Searching crystals of three elements for a target shear modulus

Using VASP at the PBEsol level, we looked for a crystal among 10 crystals of three elements whose shear modulus is 114 GPa, within 4 GPa, one calculation at a time. Earlier calculations give the volume per atom of each candidate:

\begin{tabular}{lrr}
\hline
candidate & structure & volume per atom (Å³) \\
\hline
Ca2BrN & R-3m & 19.875 \\
Li4BrCl3 & Pm-3m & 17.169 \\
Ca3Tl2Cd & P-3m1 & 27.474 \\
ZnCd3Se4 & Pm & 26.681 \\
Ta2AlCu & P4/mmm & 15.471 \\
RbInBr4 & P2\_1/c & 34.195 \\
Be2TeS & P-4m2 & 17.922 \\
NaLaS2 & R-3m & 24.758 \\
HfTa2C3 & P-3m1 & 11.333 \\
Ta2Hg2O7 & Fd-3m & 13.085 \\
\hline
\end{tabular}

For crystals of three elements, earlier results show that a larger volume per atom mostly goes with a lower shear modulus. The choice of candidate follows this.

We began with HfTa2C3, which gives 224 GPa. Above the target, hence a larger volume per atom: ZnCd3Se4, with 26.681 Å³, gives 17 GPa. Linearly, the target should lie at a volume per atom of about 19.489 Å³. The nearest remaining crystal is Ca2BrN (19.875 Å³), which gives 39 GPa. The value is too low, so the next candidate, Ta2AlCu, has a smaller volume per atom (15.471 Å³). It yields 71 GPa. That is too low, so next is a crystal with a smaller volume per atom: Ta2Hg2O7, at 13.085 Å³. It gives 76 GPa. No crystal was found. On the evidence gathered and the rule steering the search, the volume per atom ought to lie between 11.333 Å³ and 13.085 Å³, and no untried candidate has a volume per atom in that range. The best result was Ta2Hg2O7's, at 76 GPa.